We look for a crystal with a minimum direct gap of 0.69 eV, within 0.03 eV, among 9 crystals that contain antimony, calculating one candidate after another with PBE in the unnamed plane-wave code. The mean nearest-neighbour distance of every candidate is known from earlier calculations and is listed here.

```
candidate,structure,mean nearest-neighbour distance (Å)
Bi2Sb2Te5Se,Cm,3.0231
KBa4Sb3O,I4/mcm,2.8772
Ba2InSbO6,R-3,2.1942
LiSbS3,R3c,2.5072
TaSn2SbO6,I4/m,2.1465
Al2SbAs,P-4m2,2.5578
Al2InSbP2,P3m1,2.4499
VSn2SbO6,Amm2,1.9131
AlGaSb4N6,Cm,1.9936
```

The choice is guided by what earlier results show for crystals that contain antimony: those with a larger mean nearest-neighbour distance mostly have a smaller minimum direct gap.

Beginning with TaSn2SbO6, we obtain a minimum direct gap of 1.21 eV. The last result is too high. Going to a larger mean nearest-neighbour distance means Al2SbAs, with 2.5578 Å, and its result is 0.69 eV. This is the crystal being sought, so the search ends here.